**Tuning the transverse strain of In3B3AsP5 (P3m1) by strain along [0001] under uniaxial stress**

For In3B3AsP5 (P3m1), the strain along [0001] under uniaxial stress is varied until the transverse strain comes within 0.090 % of 0.809 %, with each setting calculated in MACE at the MACE-MPA-0 level. Calculations can be performed only at -2, -1, +1 and +2 %.

Starting at −1 %, the first result is 0.442 %. Because a crystal that is stretched in one direction usually shrinks across it and the current value is too low, −2 % is chosen for the next run. It yields 0.871 %. This result is accepted as within the tolerance, and the search is concluded.